This entry determines the share of Ga replaced by In at which GaAlN2 (Cm) attains a band gap of 1.43 eV, within a tolerance of 0.07 eV. The calculations use PBE and were run in VASP. Calculations can be performed only at the following settings: 0, 33.3, 66.7 and 100 %.

The first run, at 33.3 %, gives 2.23 eV. The result lies above the target. To establish which way to move, a second run is made at 0 %, yielding 2.87 eV.

A linear estimate from the last two results places the target near 75 %. The run is therefore made at 66.7 %, the closest setting available, and yields 1.87 eV. According to a straight line through the last two points, the target lies at about 96 %. Of the available settings, 100 % is nearest. It yields 1.41 eV. It agrees with the target of 1.43 eV within the tolerance, which concludes the search.